Dependence of the minimum direct gap of Li9P2N (R-3m) on biaxial strain in the (10-10) plane

For Li9P2N (R-3m), the biaxial strain in the (10-10) plane is varied until the minimum direct gap is within 0.020 eV of 1.548 eV. All runs use PBEsol in Quantum ESPRESSO. The permitted settings are -3, -1.5, 0, +1.5 and +3 %. No other values can be requested.

The search starts at +1.5 %, which gives 1.303 eV. The result is too low. A second point at 0 % is needed to establish the direction. It gives 1.402 eV. The previous step was too small. Going further, to -3 %, gives 1.558 eV. This is within the tolerance, and the search ends.

For reference, the complete list of runs follows, ordered by time of execution.

```
strain (%)  minimum direct gap (eV)
1.5                           1.303
0                             1.402
-3                            1.558
```